Finding the share of Te replaced by S at which ZnCdTeSe (R3m) reaches a wanted density

I search for the share of Te replaced by S at which the density of ZnCdTeSe (R3m) comes to 5.53 g/cm³, accepting a deviation of 0.03 g/cm³. Each run is a Stillinger-Weber calculation in LAMMPS 22 Jul 2025. I can only carry out calculations at 0, 33.3, 66.7 and 100 % and at no other setting.

The first run, at 0 %, gives 5.68 g/cm³. Starting from the extreme setting gave a value that is too high, so I move inward to 33.3 %. The result is 5.52 g/cm³. This is within the tolerance, so the search ends here after two runs.